**Finding the pressure that gives Ni4Ag5Sn3 (P3m1) the wanted lattice parameter a**

We want to find the pressure that brings the lattice parameter a of Ni4Ag5Sn3 (P3m1) to 4.394 Å, within 0.003 Å. The lattice parameter a is calculated with PBEsol, using VASP. Runs are possible at 0, 1.5, 3, 4.5 and 6 GPa and at no other setting.

At 1.5 GPa, the first calculation gives 4.409 Å.

With the result too high, the choice of the next setting follows from the fact that pressure usually shortens the lattice parameters. Running 3 GPa gives 4.395 Å.

This is within the tolerance, so the search ends here after two runs.